**Finding the share of Al replaced by Ga that gives AlBN2 (P3m1) a desired electronic permittivity**

Calculations with PBEsol in VASP are used to determine the share of Al replaced by Ga at which AlBN2 (P3m1) reaches an electronic permittivity of 5.109, allowing a deviation of 0.030. Calculations are available only at 0, 33.3, 66.7 and 100 %, so the answer can be given only in terms of these settings.

Starting at 0 %, the first run returns 4.936.

The opening run used a setting at the limit of the range, and its value turned out to be too low. This left only one side of the range open, so the search moved on to 66.7 %, where the value was 5.292.

The last two runs, joined by a straight line, suggest that the target lies at about 32 %. The next run therefore uses 33.3 %, the nearest setting available, and gives 5.118.

Since this agrees with the target of 5.109 within the tolerance, no further runs are needed.